### Band gap of ZnCd3Se4 (Pm) as a function of pressure

This section determines, by HSE06@PBE calculations in GPAW, the pressure that brings the band gap of ZnCd3Se4 (Pm) to 1.865 eV within 0.010 eV. The geometries were taken from a prior relaxation with PBEsol. Runs can be performed at 0, 2, 4 and 8 GPa, and at no other setting.

Run 1: at 0 GPa, result 1.569 eV. With 2 GPa, the next run gives 1.661 eV. This setting was chosen because the first run, made at the outermost available setting, gave a value below the target, which leaves settings on one side only. Assuming a straight line through the last two results, the target lies near 6.4 GPa. The run is made at the closest available setting, 8 GPa, and gives 1.864 eV. With this result the target of 1.865 eV is reached within the tolerance, and the search stops.